Finding the share of Hf replaced by Zr that gives HfSiC2 (Cm) a specified lattice parameter a

This problem asks for the share of Hf replaced by Zr that brings the lattice parameter a of HfSiC2 (Cm) to 21.6862 Å, within 0.0040 Å. Each run is a PBEsol calculation in the unnamed plane-wave code. Calculations can be carried out only at the following settings: 0, 25, 50, 75 and 100 %.

At 50 %, the first calculation yields 21.6295 Å. The value is too low, but the direction in which to move is not yet known. A second run is therefore made at 0 %, giving 21.5392 Å. Drawing a straight line through the last two points puts the target near 81 %. The next run is therefore made at 75 %, the nearest available setting, and gives 21.6757 Å. The last step was in the right direction but not large enough, and the next run, at 100 %, gives 21.6859 Å. This result is acceptable within the tolerance, which ends the search.